A search among crystals of space group Cmcm that contain oxygen for a given maximum zone-centre phonon frequency without LO shift

The target is a maximum zone-centre phonon frequency without LO shift of 905.2 cm⁻¹, within 20.0 cm⁻¹. There are 14 crystals of space group Cmcm that contain oxygen to choose from. Each is calculated in turn with SevenNet-0 in SevenNet 0.13.0. Earlier calculations report the mean nearest-neighbour distance for all candidates. The values are collected in the following table.

```
candidate  mean nearest-neighbour distance (Å)
CrBiO4                                   1.945
NbPO4                                    1.641
AsPO4                                    1.639
VPO4                                     1.618
Sc2SnO5                                  2.057
TaPO4                                    1.638
MgMoO4                                   1.840
CaRuO3                                   2.090
Rb2PbO3                                  2.360
BaSO4                                    1.702
NbCrO4                                   1.892
MgHf2O5                                  2.029
MgGe2O5                                  1.885
MgZr2O5                                  2.052
```

Earlier results for crystals of space group Cmcm that contain oxygen show a trend. Those with a larger mean nearest-neighbour distance mostly have a lower maximum zone-centre phonon frequency without LO shift. We use this to guide the choice.

The search begins with TaPO4. Its maximum zone-centre phonon frequency without LO shift is 972.2 cm⁻¹.

This is too high, so the next candidate has a larger mean nearest-neighbour distance: BaSO4, with 1.702 Å. It gives 1038.3 cm⁻¹.

BaSO4 does not follow the rule of thumb. Its result lies further from the target, which shows that the mean nearest-neighbour distance is not all that counts. The search continues. Since the value is too high, we move to a larger mean nearest-neighbour distance. The candidate is MgGe2O5 (1.885 Å), which gives 821.5 cm⁻¹.

The last two results, on a straight line, put the target near 1.814 Å in mean nearest-neighbour distance. The nearest remaining candidate, MgMoO4 (1.840 Å), gives 908.6 cm⁻¹.

The result is close enough to the target of 905.2 cm⁻¹. This crystal is the answer, found after four runs.